## CaZrI2O2 (P4mm): pressure needed for a chosen volume per atom

Target: a volume per atom of 20.49 Å³ for CaZrI2O2 (P4mm), within 0.08 Å³, to be reached by adjusting the pressure. Runs use LDA in CP2K. Possible settings: 0, 0.5, 1 and 2 GPa only.

Starting at 0 GPa: 21.21 Å³. Current result too high, and pressure lowers the volume per atom, so the search moves to 1 GPa. Result: 20.65 Å³. The last step went the right way but not far enough, so the next run is at 2 GPa, further on. It gives 20.23 Å³. Search ends without a match. 20.49 Å³ lies between the results of the neighbours 1 GPa and 2 GPa, yet both miss the tolerance. 1 GPa comes closest at 20.65 Å³, and linear interpolation puts the target near 1.38 GPa.

Runs described so far, listed in the order made:

| pressure (GPa) | volume per atom (Å³) |
|---|---|
| 0 | 21.21 |
| 1 | 20.65 |
| 2 | 20.23 |